## Tuning the density of Nb2PbBi2O9 (I4/mmm) through the pressure

Question: at which pressure does the density of Nb2PbBi2O9 (I4/mmm) reach 8.6 g/cm³, within 0.1 g/cm³? Calculations with PBE+D3(BJ) in VASP answer it. Settings are limited to 0, 4, 8 and 16 GPa.

A first run at 0 GPa yields 8.3 g/cm³.

Because pressure raises the density, a value that is too low points to 4 GPa as the next setting. It gives 8.6 g/cm³. The target, 8.6 g/cm³, is reached within tolerance, so the search ends here after two runs.